Which of 12 crystals of two elements has a maximum lasting d-shell moment of 0.215 μB, within 0.010 μB? The maximum lasting d-shell moment is calculated with PBEsol+DMFT in w2dynamics 1.1.5 on the bands of Quantum ESPRESSO 7.5, one candidate at a time. The structures used here are those relaxed with r2SCAN. The DMFT results are for the paramagnetic state at 600 K. Earlier calculations give the following values of maximum instantaneous d-shell moment for the candidates:

| candidate | structure | max. instantaneous moment of a d shell (μB) |
|---|---|---|
| Ni3Pb | Cu3Au type | 0.98 |
| TiRu | CsCl type | 1.56 |
| VGe2 | P6_222 | 1.91 |
| CoTe2 | CdI2 type | 1.33 |
| CoPt4 | I4/m | 1.93 |
| Mo2Si | P-62m | 1.76 |
| AlRh | CsCl type | 1.12 |
| Nb3Al | Pm-3n | 1.74 |
| Ti2Cu | I4/mmm | 1.67 |
| TaNi3 | I4/mmm | 1.03 |
| Al5Mo | R32 | 1.72 |
| TiTa | P-3m1 | 1.66 |

For crystals of two elements, earlier results link a larger maximum instantaneous d-shell moment mostly to a larger maximum lasting d-shell moment. The search uses this to choose candidates. First candidate: TiRu, giving 0.024 μB. The result is too low, so Al5Mo follows, with a larger maximum instantaneous d-shell moment of 1.72 μB. It yields 0.070 μB. Since the value is too low, the search moves to a larger maximum instantaneous d-shell moment: Mo2Si (1.76 μB), giving 0.103 μB. Too low. Next is VGe2, whose maximum instantaneous d-shell moment is larger at 1.91 μB, giving 0.301 μB. Search ended without a match after four runs. From the results and the search rule, the wanted crystal should have a maximum instantaneous d-shell moment between 1.76 μB and 1.91 μB, but no untried candidate falls in that range. Closest result: VGe2, at 0.301 μB.